Search over the pressure for a target lattice parameter c of AlPO4 (P3_121)

The question addressed here was at which pressure the lattice parameter c of AlPO4 (P3_121) would equal 10.5946 Å to within 0.0300 Å. It was answered with PBEsol calculations in VASP. The grid of settings comprised 0, 5, 10 and 15 GPa only.

The first run, at 0 GPa, gave 11.0329 Å.

The result was too high. It is known that pressure usually shortens the lattice parameters. The search therefore moved to 5 GPa, and this run gave 10.7180 Å.

The target had not yet been reached, although the last step went the right way, so the next run was made at 10 GPa, with the result 10.5762 Å.

This agreed with the target of 10.5946 Å within the tolerance, and no more runs were needed after three runs.